# Locating a prescribed Young's modulus within crystals of space group Pmmm that contain palladium

This search runs through 11 crystals of space group Pmmm that contain palladium one at a time, calculating the Young's modulus with MACE-MPA-0 in MACE 0.3.16, until one gives 212 GPa within 4 GPa.

The table lists the formation energy of every candidate, taken from earlier calculations.

```
candidate   formation energy (eV/atom)
MnFePd2                          −0.12
FeCoPdPt                         −0.10
Ni3Pd2Pt3                        −0.04
CoNiPdPt                         −0.01
Fe3Co4Pd5                         0.00
NiPd3Si8                         −0.22
Co3Pd                             0.06
AuPd3Pt                          −0.04
MnFePd5Pt                        −0.20
FePd2Pt3                         −0.12
NiCuPd4Sn2                       −0.37
```

Earlier results for crystals of space group Pmmm that contain palladium show that those with a higher formation energy mostly have a higher Young's modulus. This guides the choice of candidates. First, AuPd3Pt is calculated. Result: 131 GPa. Below target, so the next candidate is Co3Pd, with a higher formation energy of 0.06 eV/atom. It gives 234 GPa. Linear estimate from the last two results: a formation energy of about 0.04 eV/atom. The closest remaining candidate is Fe3Co4Pd5, at 0.00 eV/atom. Result: 211 GPa. With this result inside the tolerance, the crystal is identified and the search is complete after three runs.